Our aim is to find the strain along [010] under uniaxial stress at which Y3TaO7 (C222_1) has a transverse strain of -0.23 %, within 0.05 %. To this end we carry out a series of PBEsol calculations in VASP 6.6.1. The only settings at which we can run the calculation are -2, -1, +1 and +2 %.

Our first run is made at -2 % and returns 0.57 %.
We know that a crystal that is stretched in one direction usually shrinks across it. With the current value too high, this points us toward -1 %, and the run there gives 0.27 %.
A linear estimate from the last two runs places the target near +0.7 %. The nearest setting we can use is +1 %, and there the calculation gives -0.26 %.
Since this is within the tolerance of the target, the search ends at this point.